## Which of the crystals of space group Pm-3m has the required mean nearest-neighbour distance

Using GPAW at the MS2 level, we looked for a crystal among 14 crystals of space group Pm-3m whose mean nearest-neighbour distance is 2.3077 Å, within 0.0500 Å, one calculation at a time. For all candidates the mean atomic mass is already available:

| candidate | mean atomic mass (u) |
|---|---|
| YB6 | 22.0 |
| CaC6 | 16.0 |
| Sn | 118.7 |
| Ga3AlN4 | 36.5 |
| CaB6 | 15.0 |
| Ca3PbO | 68.7 |
| In | 114.8 |
| Te | 127.6 |
| Ca3GeO | 41.8 |
| BaB6 | 28.9 |
| NaLi3H4 | 6.0 |
| Ge | 72.6 |
| Na4H3I | 27.7 |
| SrB6 | 21.8 |

Among earlier results for crystals of space group Pm-3m, those with a higher mean atomic mass mostly have a larger mean nearest-neighbour distance, which guides the choice here.

The first candidate is Sn, with a mean nearest-neighbour distance of 3.0245 Å.

The result is above the target, so we moved to Ca3PbO, whose mean atomic mass is lower at 68.7 u. It gives 2.6254 Å.

A straight line through the last two results puts the target at a mean atomic mass of about 28.9 u. Of those left, BaB6 comes nearest (28.9 u), and it gives 1.9419 Å.

Linearly, the target should lie at a mean atomic mass of about 50.2 u. The nearest remaining crystal is Ca3GeO (41.8 u), which gives 2.5555 Å.

A linear estimate from the last two points suggests a mean atomic mass near 36.6 u. The closest remaining candidate is Ga3AlN4, at 36.5 u, giving 2.0995 Å.

The closest result was 2.0995 Å, obtained for Ga3AlN4. That is not close enough, as the results and the guiding rule indicate a mean atomic mass between 36.5 u and 41.8 u, and no candidate left untried lies in that range. The search therefore closes without a result.